Calculations with PET-MAD-S 1.6, performed in UPET 0.3.1, are used to determine the share of Sb replaced by Bi at which Sb2S3 (single layer) attains a film height of 4.987 Å, to within 0.030 Å. The set of settings at which calculations were possible is limited to 0, 25, 50, 75 and 100 %.

The first calculation, at 0 %, gives 4.807 Å. A value that is too low at an extreme setting leaves only one direction open. Accordingly, 25 % was examined next, and it gave 5.003 Å. The target is thus reached within the tolerance, and the search ends here.